Crystals of three elements: looking for a given minimum direct gap

Our goal is a minimum direct gap of 1.9 eV, within 0.2 eV, among 10 crystals of three elements. We run PBEsol in VASP on one candidate at a time. We start from the mean nearest-neighbour distance of each candidate, which earlier calculations provide. The table shows the values.

```
candidate,structure,mean nearest-neighbour distance (Å)
YScO3,P3m1,2.1526
Pb4Te3S,Pm,3.0536
AgSbS2,R-3,2.4868
Al5InAs6,P31m,2.4692
NaScSe2,R-3m,2.7664
Mg3CdO4,P3m1,1.9948
Zn3HgSe4,R3m,2.4637
HfSiO4,Fmmm,1.7213
GaNO4,I-4,1.4596
Ge3Te2Se,C2/m,2.8506
```

The choice is guided by what earlier results show for crystals of three elements: where the mean nearest-neighbour distance is larger, the minimum direct gap is mostly smaller.

For YScO3, the first crystal we try, the result is 4.0 eV. To bring the result down, we choose NaScSe2, whose mean nearest-neighbour distance of 2.7664 Å is larger. Its result is 1.9 eV. This crystal meets the target of 1.9 eV within the tolerance, so we stop after two runs.